Question: which uniaxial strain along x gives AlN (wurtzite) a pressure of −1.20 GPa, to within 0.20 GPa? Runs with the unnamed plane-wave code at the LDA level settle it. The possible settings are +0.6, +1.2, +1.8, +2.4 and +3 %, and no others.

A first calculation at +3 % yields −6.12 GPa. The current value is too low. Stretching a crystal lowers the pressure in it, so +1.8 % is the next choice, and it gives −3.77 GPa.

From a straight line through the last two runs, the estimate is +0.49 %. The run at +0.6 %, nearest to it, gives −1.29 GPa. That is within tolerance, so no further run is needed. The search took three runs.